# A crystal with the wanted density among crystals of space group Amm2

The question is which of 12 crystals of space group Amm2 has a density of 7.84 g/cm³, within 0.20 g/cm³. I calculate the density with PBEsol in VASP, one candidate at a time. Here is the known mean atomic mass of every candidate.

```
candidate    mean atomic mass (u)
Sc2AlIn3N6                     45
Al3GaSb2As2                    68
Co5Ru                          66
Si12GeSnC10                    27
KNaTa2O6                       52
KYCu2O4                        40
Mn4Cu4As3P                     61
La2Zn6GeSn2                    89
Sc3Ta3Al2N2                    76
Zn3GaNi3Pb                     81
Ti3Mn3InP                      57
TiCoSi4                        37
```

The choice follows a trend from earlier results for crystals of space group Amm2: a higher mean atomic mass mostly comes with a higher density. I start with KYCu2O4, which gives 5.03 g/cm³. The value is too low. Next is Co5Ru, with a higher mean atomic mass of 66 u, and it gives 10.12 g/cm³. From the last two results, a straight line gives about 54 u for the mean atomic mass. I take KNaTa2O6 (52 u), the nearest candidate left, and get 6.90 g/cm³. Going by a straight line through the last two results, the target lies near a mean atomic mass of 56 u. The closest remaining candidate is Ti3Mn3InP, at 57 u, which gives 6.97 g/cm³. That is too low, so I take a crystal with a higher mean atomic mass next: Mn4Cu4As3P, whose mean atomic mass is 61 u. It gives 7.87 g/cm³. This lies within the tolerance, so the search ends with this crystal after five runs.